The task is to find the pressure at which SnPBr (P3m1) has a band gap of 0.838 eV. A result within 0.010 eV counts. We use r2SCAN+rVV10 in the unnamed code. The available settings are 0, 0.5, 1 and 2 GPa. No values in between can be computed here.

We start at 2 GPa. The result is 0.644 eV.

We started at the extreme setting. The value was too low. So we can only move in one direction, and 0.5 GPa comes next. It gives 0.801 eV.

Fit a straight line to the last two points. The target falls at roughly 0.15 GPa. So we run at 0 GPa, the nearest setting. We get 0.870 eV.

None of the settings gives a result within the tolerance. The target of 0.838 eV is bracketed by the neighbours 0 GPa and 0.5 GPa. Of these, 0 GPa comes closest, with 0.870 eV. If we join the two results by a straight line, the target sits at about 0.23 GPa.